## Finding the pressure for a set band gap in C4S3Cl4 (P-1)

Here, r2SCAN+D3(BJ) calculations in the unnamed code locate the pressure that gives C4S3Cl4 (P-1) a band gap of 1.73 eV to within 0.02 eV. Only the settings 0, 1.5, 3 and 4.5 GPa are available for this search.

A first run at 0 GPa returns 1.98 eV. The first result, from a setting at the end of the range, lies above the target. The remaining settings all lie on one side, and the search picks 3 GPa from them. This run returns 1.72 eV.

The value falls within the tolerance of the target, which ends the search. Exactly 1.73 eV would follow at about 2.88 GPa, by interpolation between the runs.